# A crystal of specified maximum zone-centre phonon frequency without LO shift from crystals of space group P2/m that contain silicon

Which of 9 crystals of space group P2/m that contain silicon has a maximum zone-centre phonon frequency without LO shift of 464.90 cm⁻¹, within 4.00 cm⁻¹? The maximum zone-centre phonon frequency without LO shift is calculated with PET-OMat-S in UPET, one candidate at a time. Earlier calculations provide the bulk modulus of every candidate, listed below.

| candidate | bulk modulus (GPa) |
|---|---|
| Y2Fe3Ru3Si4 | 154.56 |
| Lu2Fe3Ru3Si4 | 160.25 |
| Cu2Au3Pd2Si3 | 128.01 |
| W3MoSi8 | 211.24 |
| Gd2Fe3Ru3Si4 | 148.34 |
| TiTaPt2Si4 | 159.29 |
| CoNi2RuSi8 | 159.65 |
| Hf4Si3Ge | 118.10 |
| LaAlAu3Si | 98.31 |

Among crystals of space group P2/m that contain silicon, those with a higher bulk modulus have mostly had a higher maximum zone-centre phonon frequency without LO shift in earlier results, and the choice of candidates follows this. The first candidate is Gd2Fe3Ru3Si4, with a maximum zone-centre phonon frequency without LO shift of 441.67 cm⁻¹. To bring the value up, Lu2Fe3Ru3Si4 with a higher bulk modulus (160.25 GPa) is calculated next: 462.82 cm⁻¹. The result is within the tolerance, and this crystal is the one sought.